Goal: a Young's modulus of 104.6 GPa, within 6.0 GPa. Candidates: 14 crystals that contain gallium. Method: MACE-MPA-0 in MACE, one candidate per run. Here is the volume per atom for each candidate, taken from earlier calculations.

\begin{tabular}{lrr}
\hline
candidate & structure & volume per atom (Å³) \\
\hline
AlGa3GeSb2Te & Cm & 28.6 \\
ScTaAlGa & Pmm2 & 17.3 \\
GaCuTeSe & Cc & 25.4 \\
Sc2Zn2AlGaO8 & Pm & 11.4 \\
Ga2InSbAs2 & I-4m2 & 27.8 \\
V3Mn3Ga2N2 & P-4m2 & 12.0 \\
Al3GaS6 & R3 & 17.9 \\
Ga3InSb3P & Pm & 29.0 \\
GaAuSe2 & P3m1 & 26.3 \\
SmGa2FeNi & I-4m2 & 17.3 \\
Ga3As2P & I-4m2 & 22.7 \\
AlGaInN3 & Cc & 12.5 \\
Al3Ga4InAs8 & R3m & 24.3 \\
AlGa5N6 & Cm & 11.5 \\
\hline
\end{tabular}

We use a trend from earlier results. In crystals that contain gallium, the Young's modulus is mostly lower when the volume per atom is larger. We start with V3Mn3Ga2N2. The result is 189.5 GPa. Above the target. Next candidate: Ga3As2P, with a larger volume per atom of 22.7 Å³. Result: 97.7 GPa. The result is below the target. Next: a crystal with a smaller volume per atom, namely Al3GaS6 (17.9 Å³). Result: 103.8 GPa. So this is the crystal we were looking for.